The density of BaZrSi3O9 (P-6c2) is to be brought to 3.75 g/cm³, within 0.01 g/cm³, by adjusting the biaxial strain in the (0001) plane. Each run is a PBE calculation in Quantum ESPRESSO. The available runs are limited to the settings -4.5, -3, -1.5 and 0 %.

The first calculation, at 0 %, yields 3.68 g/cm³. The search has so far produced a value that is too low. Because stretching a crystal usually lowers its density, it proceeds to -1.5 %, where the result is 3.75 g/cm³. That result lies within the tolerance, and the search is complete.